The aim is to find the thickness of a film with (11-20) faces that brings the work function of CoAg (WC type) to 4.285 eV with a tolerance of 0.005 eV. Calculations are carried out at the PBE level in Quantum ESPRESSO 7.5. The settings considered here are limited to 4.1, 5.4, 6.8 and 8.1 Å.

The search begins at 4.1 Å, where the value is 4.361 eV.

The starting setting lay at the end of the available range and produced a value that was too high. Only settings on one side are thus admissible, and 6.8 Å, tested next, gives 4.285 eV. This value meets the target within the tolerance, and no further calculations are required.